This search asks which of 13 films with (100) faces reaches an ionisation energy of 6.680 eV, within 0.090 eV. We use r2SCAN in VASP 6.6.1 and calculate one candidate at a time. The following table gives, for each candidate, the band gap found in earlier calculations.

```
candidate      crystal structure             film  band gap (eV)
ZrO2(100)               P4_2/nmc            3.6 Å          4.040
Cd3Se2S(100)               I-4m2            8.6 Å          1.831
Zn3TeSeS(100)               Imm2            6.1 Å          1.966
SiO2(100)                 rutile           10.5 Å          5.571
NaZnSb(100)               P4/nmm            8.8 Å          0.445
KAuS(100)                   Cmcm            9.4 Å          2.388
Sc2O3(100)                  C2/m            5.6 Å          4.357
AlInP2(100)                P-4m2           10.0 Å          1.244
Ga5As2P3(100)                 C2            8.7 Å          1.199
SrHfO3(100)                 Pnma           11.6 Å          4.203
Pb2SeS(100)               P4/nmm            8.6 Å          1.425
Cd2SeS(100)               Pmn2_1            4.2 Å          2.394
SiGe2(100)                  Imma  5.9 Å, H-capped          1.744
```

A useful guide here comes from earlier results for films with (100) faces. In these, a larger band gap is mostly found together with a higher ionisation energy, and we chose candidates accordingly. We start with AlInP2(100). Its ionisation energy is 5.545 eV. Since we are below the target, we look for a larger band gap. For Cd2SeS(100) it is 2.394 eV, and the result is 6.108 eV. Drawing a straight line through the last two results, we expect the target near a band gap of 3.562 eV. The closest remaining candidate is ZrO2(100) (4.040 eV), which yields 6.424 eV. A straight line through the last two results puts the target at a band gap of about 5.373 eV. Of the candidates left, SiO2(100) comes nearest, with 5.571 eV, and it gives 9.040 eV. A linear estimate from the last two results points to a band gap of roughly 4.190 eV. Among the crystals not yet calculated, SrHfO3(100) is nearest at 4.203 eV, and we obtain 6.037 eV. The last two results define a straight line, which meets the target at a band gap of about 4.496 eV. Of the remaining candidates, Sc2O3(100) with 4.357 eV is nearest to this, and it gives 6.649 eV. This is the crystal we were looking for, so the search ends here after six runs.